To identify the number of layers giving a minimum direct gap of 1.546 eV (tolerance 0.005 eV) for MoSe2 (P6_3/mmc), we performed LDA calculations in CP2K at several settings. Runs are available at 1, 2, 3 and 5 layers and at no other settings.

We began at 2 layers, which yields 1.575 eV. The value is too high. A further run at 5 layers was needed to determine the direction of the trend, and gives 1.526 eV. The results at 2 layers and 5 layers enclose the target. A run at the intermediate setting 3 layers gives 1.548 eV. With the target of 1.546 eV now matched within the tolerance, the search ends after three runs.